Question: at what pressure does the lattice parameter c of Pt2Si (I4/mmm) reach 5.8784 Å, within 0.0030 Å? I answered this with PBEsol calculations in the unnamed plane-wave code. The setting can only take the values 0, 1.5, 3 and 6 GPa.

The initial calculation at 0 GPa gives 5.9471 Å. The value so far is too high. Since pressure usually shortens the lattice parameters, the next setting to try is 1.5 GPa, which gives 5.9292 Å.

Fitting a line through the last two results puts the target near 5.8 GPa. I ran the nearest setting, 6 GPa: 5.8790 Å. That is close enough to 5.8784 Å to be within the tolerance, so no further runs are needed.